Which of 12 crystals of space group I-4 has a band gap of 1.69 eV, within 0.20 eV? Calculations with LAK in VASP 6.6.1 are run for one candidate at a time. All calculations start from structures that had been relaxed with r2SCAN.

The mean atomic mass of each candidate needs no new calculation. It is given in the table below.

| candidate | mean atomic mass (u) |
|---|---|
| Tl2HgTe4 | 160 |
| AlGaIn2N4 | 48 |
| BaCaGe2H4O8 | 28 |
| In4As2PN | 82 |
| InAgAuBSe4 | 93 |
| Cd4HgTe5 | 129 |
| Mg4HgTe5 | 94 |
| Cd2GeSnAs4 | 89 |
| HfSi5N8 | 31 |
| Zr2NbVO8 | 38 |
| HfZn4SiO8 | 43 |
| Be4HgTe5 | 87 |

For crystals of space group I-4, the band gap has mostly decreased as the mean atomic mass increased in earlier results. The choice of the next candidate follows this pattern. First, Cd2GeSnAs4 is examined. Its band gap is 0.37 eV. Too low a value calls for a lower mean atomic mass. The candidate AlGaIn2N4, with 48 u, is calculated next and gives 1.70 eV. This crystal meets the target of 1.69 eV within the tolerance. Two runs were needed in total.